# Finding the pressure at which CsW2N6 (Fd-3m) reaches a target density of states near the Fermi level

I looked for the pressure that brings the density of states near the Fermi level of CsW2N6 (Fd-3m) to 0.944 states/eV per atom, within 0.004 states/eV per atom, using PW91 in SIESTA 5.4.2 and trying one setting after another. For the structures, I took the ones previously relaxed with PBE. Bear in mind that the calculations can be set up at 0, 2.5, 5, 7.5 and 10 GPa and at no other settings.

My starting point was 0 GPa, and the result there was 1.008 states/eV per atom. Because the run at the end of the range already gave too high a value, the remaining candidates all lay on one side of it. Of those, 5 GPa was next, and it gave 0.966 states/eV per atom. The last two runs, joined by a straight line, point to about 7.6 GPa. I ran the nearest setting available, 7.5 GPa, which came out at 0.944 states/eV per atom. Since this lies within the tolerance, the search was complete after three runs.